The aim is to determine at which biaxial strain in the (11-20) plane the strain normal to the plane of Bi (R-3m) reaches 0.9 %, within 0.1 %. This is addressed with calculations at the HSE12 level in the unnamed plane-wave code. Calculations are available only at -1.6, -0.8, +0.8 and +1.6 %.

At -0.8 %, the starting point, the calculation gives 0.4 %. The value obtained so far is too low. Since a crystal that is stretched in a plane usually gets thinner across it, the next setting is -1.6 %, which gives 0.9 %. This lies within the tolerance, and no further runs are required.